Electron affinity among films with (111) faces that contain silicon

This section looks for an electron affinity of 1.561 eV, to within 0.100 eV, among 8 films with (111) faces that contain silicon. The electron affinity of each candidate is computed separately with r2SCAN in VASP. The following table gives each candidate with its band gap, taken from earlier calculations.

```
candidate   crystal structure                              film  band gap (eV)
Mg2Si(111)       antifluorite                             7.3 Å            1.0
Si(111)               diamond                  15.7 Å, H-capped            1.1
Ba2Si(111)       antifluorite                             9.3 Å            0.4
Si3F(111)                   –   9 Å, H-capped, F at the surface            1.1
Si3Cl(111)                  –  9 Å, H-capped, Cl at the surface            1.2
Ca2Si(111)       antifluorite                             8.3 Å            1.1
Si3Br(111)                  –  9 Å, H-capped, Br at the surface            1.1
Si3H(111)                   –   9 Å, H-capped, H at the surface            1.3
```

For films with (111) faces that contain silicon, earlier results indicate that the electron affinity is mostly larger where the band gap is larger. The choice of candidates follows this.

A first calculation for Si(111) gives 3.765 eV. This lies above the target. With its smaller band gap of 0.4 eV, Ba2Si(111) is calculated next and gives 1.599 eV. The crystal matches the target value 1.561 eV within the tolerance, which ends the search.